The question is at which biaxial strain in the (111) plane the density of Ge (Ia-3) reaches 5.76 g/cm³, within 0.01 g/cm³. Calculations with PET-OMat-S in UPET are used to answer it. The accessible settings are limited to -3, -2, -1 and 0 %, and the answer is therefore confined to these values.

The first run, at -1 %, gave 5.60 g/cm³. Given that stretching a crystal usually lowers its density, a value that is too low indicates on which side the next setting should lie. Accordingly, -3 % was chosen and gave 5.76 g/cm³. The result agrees with the target of 5.76 g/cm³ within the tolerance, so no further runs are needed. The search took two runs.